Which of 10 crystals of two elements has a maximum zone-centre phonon frequency without LO shift of 702 cm⁻¹, within 20 cm⁻¹? The maximum zone-centre phonon frequency without LO shift is calculated with CHGNet 0.3.0 in the chgnet package, one candidate at a time.

The table gives the mean atomic mass, already known, for every candidate.

```json
[
  {"candidate": "In2Te3 (Imm2)", "mean atomic mass (u)": 122.5},
  {"candidate": "RbAu (CsCl type)", "mean atomic mass (u)": 141.2},
  {"candidate": "Al4C3 (R-3m)", "mean atomic mass (u)": 20.6},
  {"candidate": "RuP2 (Pnnm)", "mean atomic mass (u)": 54.3},
  {"candidate": "NiS (NiAs type)", "mean atomic mass (u)": 45.4},
  {"candidate": "AlB2 (P6/mmm)", "mean atomic mass (u)": 16.2},
  {"candidate": "HfPb (CsCl type)", "mean atomic mass (u)": 192.8},
  {"candidate": "CaPt2 (cubic Laves)", "mean atomic mass (u)": 143.4},
  {"candidate": "LaIn3 (Cu3Au type)", "mean atomic mass (u)": 120.8},
  {"candidate": "Si3Ge5 (P-43m)", "mean atomic mass (u)": 55.9}
]
```

Earlier results for crystals of two elements show that a higher mean atomic mass mostly goes with a lower maximum zone-centre phonon frequency without LO shift. This guides the choice among the candidates. The search starts with In2Te3, whose maximum zone-centre phonon frequency without LO shift comes out as 149 cm⁻¹. The result is too low, so Al4C3 follows, with a lower mean atomic mass of 20.6 u. It yields 693 cm⁻¹. With 693 cm⁻¹, Al4C3 meets the target. The search took two runs.